Exercise: which of 11 crystals that contain tellurium has a band gap of 2.4 eV, within 0.1 eV? The band gap is calculated one candidate at a time with HSE06@PBE in GPAW. The geometries used here come from an earlier relaxation with r2SCAN.

The table lists the known mean atomic mass of every candidate.

\begin{tabular}{lrr}
\hline
candidate & structure & mean atomic mass (u) \\
\hline
Ga7Te10 & R32 & 103.77 \\
GeSnTe2 & Fd-3m & 111.63 \\
Mg2Zn2Te3S & Pmm2 & 74.28 \\
Mg4HgTe5 & I-4 & 93.58 \\
Mg4Te3S & Cm & 64.01 \\
ZnCdTe2 & R3m & 108.25 \\
Sn4TeSeS6 & C2 & 72.81 \\
LiBiTe2 & I4\_1/amd & 117.78 \\
Pb4TeSe2S & C2/m & 143.30 \\
MgCdTe2 & P3m1 & 97.98 \\
Mg2Cd3Hg3Te8 & P222 & 125.53 \\
\hline
\end{tabular}

Earlier results for crystals that contain tellurium show that those with a higher mean atomic mass mostly have a smaller band gap. This guides the choice of the next candidate.

1. A first calculation, for Pb4TeSe2S, yields a band gap of 0.8 eV.
2. The result is below target, so a lower mean atomic mass is called for. Mg4HgTe5 has 93.58 u and comes out at 2.4 eV.

Since this agrees with the target 2.4 eV, the crystal sought has been found.